## Finding the biaxial strain in the (001) plane that gives WMoSi3Ge (Pm) a target volume per atom

We look for the biaxial strain in the (001) plane at which WMoSi3Ge (Pm) has a volume per atom of 13.302 Å³, within 0.050 Å³, and run PET-MAD-S 1.6 calculations in UPET to find it. The data set contains runs at -2, -1, 0, +1 and +2 % only.

A first run at 0 % returns 13.728 Å³. The value so far is too high. Since stretching a crystal usually gives it more volume, the search moves to −1 %, which gives 13.505 Å³.

A straight line through the two latest runs hits the target at roughly −1.9 %. At −2 %, the nearest available setting, the result is 13.289 Å³. The result is close enough to the target, and no further run is needed.